Finding the crystal among crystals of space group I4/mcm with the wanted maximum zone-centre phonon frequency without LO shift

The aim here is to find, among 12 crystals of space group I4/mcm, one with a maximum zone-centre phonon frequency without LO shift of 361.7 cm⁻¹ to within 10.0 cm⁻¹. Each candidate gets its own HSE06 calculation in the unnamed plane-wave code, one after the other.

We already have the volume per atom for all candidates from earlier work, as follows.

```
candidate	volume per atom (Å³)
V2Co	12.169
Al2Cu	14.761
In2Rh	20.163
Ti2Ni	14.616
Zr2Ni	18.279
In2Ir	20.157
CuAg2	16.307
In2Cu	19.963
RuSn2	19.261
Hf2Ni	17.981
Mn2P	10.361
Mn2B	8.346
```

Earlier results for crystals of space group I4/mcm show that those with a larger volume per atom mostly have a lower maximum zone-centre phonon frequency without LO shift. We use this to guide the choice. First up is Mn2B, with a maximum zone-centre phonon frequency without LO shift of 633.8 cm⁻¹. That is too high, so we moved to a crystal with a larger volume per atom: CuAg2, at 16.307 Å³. It gives 245.1 cm⁻¹. The straight line through the last two results reaches the target at a volume per atom of about 13.919 Å³, so Ti2Ni, with 14.616 Å³, is next. It comes out at 282.0 cm⁻¹. A straight line through the last two results puts the target at a volume per atom of about 10.964 Å³. Of the candidates left, Mn2P comes closest, with 10.361 Å³, and it gives 518.2 cm⁻¹. Going by a linear estimate from the last two results, the target lies at a volume per atom of about 13.180 Å³. The best match left is V2Co at 12.169 Å³, giving 358.0 cm⁻¹. With that, we have found the crystal we wanted, and no further candidates need checking.